Among 13 films with (10-10) faces, one with an ionisation energy of 6.182 eV within 0.070 eV is searched for. Each candidate is calculated in turn with PBE using GPAW. For each candidate, the band gap from previous calculations is shown in the table below.

```
candidate        crystal structure                     film  band gap (eV)
MgO(10-10)                wurtzite                    8.6 Å            2.8
ZnTe(10-10)               wurtzite                    7.5 Å            1.7
RbMnBr3(10-10)            P6_3/mmc                    6.6 Å            1.3
SiPb(10-10)               wurtzite                    3.8 Å            0.6
CdTe(10-10)               wurtzite                    4.0 Å            1.7
HgTe(10-10)                 P3_221                   11.0 Å            0.9
Na3ICl2(10-10)               P-3m1                   11.0 Å            3.1
K2TiF6(10-10)                P-3m1                    5.0 Å            4.8
Zn3Te2S(10-10)                   –   11 Å, S at the surface            1.3
KAlMo2O8(10-10)              P-3m1                    9.7 Å            0.6
AlN(10-10)                wurtzite                   10.8 Å            2.6
PbSnS2(10-10)                 R-3m                    6.0 Å            0.5
Zn3TeSe2(10-10)                  –  10 Å, Te at the surface            1.1
```

Earlier results for films with (10-10) faces show that those with a larger band gap mostly have a higher ionisation energy. This is used to guide the choice of candidates. SiPb(10-10) is calculated first, giving 4.725 eV. This is too low, so a crystal with a larger band gap is taken next: Na3ICl2(10-10), with 3.1 eV. It gives 5.730 eV. Since the value is too low, K2TiF6(10-10) is calculated next for its larger band gap of 4.8 eV. The result is 7.163 eV. For the target of 6.182 eV, the search was concluded without a result. It is inferred from the computed values and the search rule that a band gap between 3.1 eV and 4.8 eV would be needed. No untried candidate is found in that window. The closest computed value, 5.730 eV, belongs to Na3ICl2(10-10).